We ask at which strain along [110] under uniaxial stress the volume per atom of Al2AsP (P-4m2) reaches 21.388 Å³, within 0.004 Å³, and answer with GFN1-xTB calculations in tblite. Here the calculation accepts only a few settings, namely -1.5, -1, -0.5 and 0 %.

We begin at 0 %, which gives 21.449 Å³. The last value is too high, and stretching a crystal usually gives it more volume. So we step to -0.5 %, where the calculation returns 21.418 Å³. We fit a straight line to the last two runs and read off about -0.98 %. The run at -1 %, nearest to that, gives 21.387 Å³. This result meets the target within the tolerance, and the search ends.